The search looks among 11 crystals that contain titanium for one with a maximum zone-centre phonon frequency without LO shift of 318 cm⁻¹ ± 20 cm⁻¹. Candidates are calculated one by one with PET-MAD-S 1.6 in UPET 0.3.1.

The candidates and their bulk moduli, as obtained in earlier calculations, are as follows.

```
candidate	structure	bulk modulus (GPa)
TiAl2Cu	P-6m2	100.19
TiSi	Pnma	137.48
HfTi2VN4	Pmm2	262.06
Zr2TiIn	P4/mmm	86.90
Ti4Al5Ag	P4/mmm	107.13
Ti2NbMoN4	Cmmm	270.90
HfTiN2	C2/m	229.94
TiWPC	P-6m2	226.42
TiTaNbC3	P3m1	236.86
TiSiN2	R-3m	257.99
TiSi4GeN8	Pm	206.88
```

The search draws on a trend seen earlier for crystals that contain titanium: a higher bulk modulus mostly comes with a higher maximum zone-centre phonon frequency without LO shift. For Ti2NbMoN4, the first candidate, the maximum zone-centre phonon frequency without LO shift comes out at 595 cm⁻¹. Too high. Next is TiSi4GeN8, whose bulk modulus is lower at 206.88 GPa. Result: 1034 cm⁻¹. The result for TiSi4GeN8 moved away from the target, against the rule of thumb, so the bulk modulus is not all that counts. The search continues. To bring the value down, Zr2TiIn is chosen for its lower bulk modulus of 86.90 GPa. It yields 204 cm⁻¹. From a straight line through the last two points, the target lies at a bulk modulus of about 103.38 GPa, so TiAl2Cu, the nearest remaining candidate at 100.19 GPa, is next and gives 330 cm⁻¹. This is the crystal the search was looking for.